## Which value of the biaxial strain in the (0001) plane brings Sb16Te3 (R-3m) to the wanted density

The question was what biaxial strain in the (0001) plane brings the density of Sb16Te3 (R-3m) to 6.692 g/cm³, give or take 0.009 g/cm³. I searched for the answer with PBE+D3(BJ) in VASP. The settings available to me are 0, +1, +2 and +3 %, and nothing in between.

My first run, at 0 %, gave 6.748 g/cm³. The last result was too high, and since stretching a crystal usually lowers its density, +2 % was the sensible next setting. That run gave 6.627 g/cm³. From a linear estimate based on the last two results, the target should lie near +0.9 %. I ran the closest available setting, +1 %, and got 6.687 g/cm³. Close enough to the target, so I stopped here.